For SiC (R3m), we look for the biaxial strain in the (0001) plane at which the in-plane stress comes to -38.0 GPa, within 10.0 GPa. Each run is a calculation with Tersoff in LAMMPS. Calculations are available only at the following settings: -2, -1, +1 and +2 %.

At +2 %, the first calculation gives 11.0 GPa. The value so far is too high. Since more stretching needs more tensile stress, the next setting should lie on the side this indicates, so we try +1 %. It gives 5.7 GPa. Since the last step helped but did not go far enough, the next run is at -1 %. It gives -34.1 GPa. This lies close enough to the target, and we stop here.